We search 8 films with (0001) faces for a net spin moment per atom of 0.4 μB, within 0.1 μB, calculating one candidate at a time with PBE in CP2K. All calculations start from structures relaxed with PBEsol. The density of states near the Fermi level of each candidate, known from earlier calculations, is listed below.

| candidate | crystal structure | film | DOS within 0.2 eV of the Fermi level (states/eV per atom) |
|---|---|---|---|
| Fe3Sn(0001) | – | 8 Å, Sn at the surface | 0.77 |
| Zr3Ti2(0001) | – | 13 Å, Ti at the surface | 1.32 |
| GaFe6Sn(0001) | – | 8 Å, Ga at the surface | 0.85 |
| VWSi4(0001) | – | 9 Å, V at the surface | 0.55 |
| Mn3Sn(0001) | P6_3/mmc | 4.2 Å | 1.19 |
| LiFe6Ge4(0001) | R-3m | 6.4 Å | 0.73 |
| Fe6SiSn(0001) | – | 8 Å, Si at the surface | 0.78 |
| TiOF(0001) | R-3m | 5.8 Å | 0.69 |

For films with (0001) faces, earlier results indicate that the net spin moment per atom is mostly larger where the density of states near the Fermi level is higher. The choice of candidates follows this.

For the first candidate, VWSi4(0001), the net spin moment per atom comes out as 0.2 μB.

This is too low, so a crystal with a higher density of states near the Fermi level is next: TiOF(0001), with a density of states near the Fermi level of 0.69 states/eV per atom. It gives 0.3 μB.

This crystal satisfies the tolerance and is the one looked for, and the search concludes after two runs.